To determine the share of Ge replaced by Si at which BaZrAl4Ge4 (P2/m) attains a lattice parameter c of 7.365 Å, within 0.006 Å, a series of PBE calculations was carried out in VASP 6.6.1. Only the settings 0, 25, 50, 75 and 100 % can be examined, as the runs are restricted to these values.

At 100 %, the initial run yields 7.261 Å.

With the first run placed at one end of the range of settings and its result too low, the remaining candidates all lay on one side, and the following run, at 75 %, gave 7.295 Å.

According to a linear estimate from the last two runs, the target lies near 24 %. At 25 %, the nearest setting available, the calculation yields 7.365 Å.

That result falls within the tolerance, which brought the search to an end.